### GaN (wurtzite): finding the strain along [0001] under uniaxial stress that gives a chosen minimum direct gap

This search looks for the strain along [0001] under uniaxial stress that brings the minimum direct gap of GaN (wurtzite) to 2.960 eV, with a tolerance of 0.006 eV, using GLLB-SC calculations run in GPAW. The crystal structures used here had been relaxed beforehand with PBE. The available settings for this search are -2, -1, 0, +1 and +2 %, so the answer has to be taken from these alone.

At 0 %, the starting point, the result is 2.900 eV.

Because the value lies below the target and the direction is not yet known, we add a run at -2 %. It yields 2.977 eV.

The values at -2 % and 0 % lie on opposite sides of the target, so -1 % is chosen next. The result is 2.963 eV.

The search is therefore complete after three runs.

An interpolation between the calculated points places the exact value of 2.960 eV near -0.95 %.